Using CP2K with revPBE+D3(BJ), we vary the strain along [100] under uniaxial stress for GeSnO4 (Pmn2_1) until its minimum direct gap comes to 0.807 eV, within 0.010 eV. All crystals entered the calculations in structures previously relaxed with PBEsol. Runs are possible only at 0, +1.5, +3 and +4.5 %, so the answer is limited to these settings.

Starting from 0 %, the calculation returns 1.005 eV.

Run one was made at the edge of the available settings. Its value was too high, which leaves settings on one side only. Setting +3 % comes next and gives 0.810 eV.

The result is close enough to 0.807 eV, and no further runs are needed.